## Determination of the biaxial strain in the (001) plane that sets the band gap of Na12CuAgAu2O8 (Amm2)

This search looks for the biaxial strain in the (001) plane that gives Na12CuAgAu2O8 (Amm2) a band gap of 1.566 eV, allowing 0.006 eV. All runs are done in VASP with PBE. The available settings are restricted to -3, -2, -1 and 0 %.

Run 1 is made at 0 %. Result: 1.452 eV. The first run used the outermost setting and gave a value that is too low. Only settings on one side remain, so the next run uses -2 %. It gives 1.528 eV. A straight line through the two latest results gives about -3.0 %. The nearest setting that can be used is -3 %. It gives 1.564 eV. This is within the tolerance of the target, and the search stops after three runs.